The biaxial strain in the (001) plane at which RbCl (rock salt) has a minimum direct gap of 5.164 eV (tolerance 0.020 eV) is determined from a series of revPBE calculations with Elk. All structures had been relaxed with PBEsol before these calculations. Calculations are available only at -3, -1.5, 0, +1.5 and +3 %.

Starting at +1.5 %, the value obtained is 5.272 eV.

The result lies above the target. To find out which way the value moves, a run at +3 % is made, giving 5.175 eV.

This is within the tolerance of the target, and the search ends.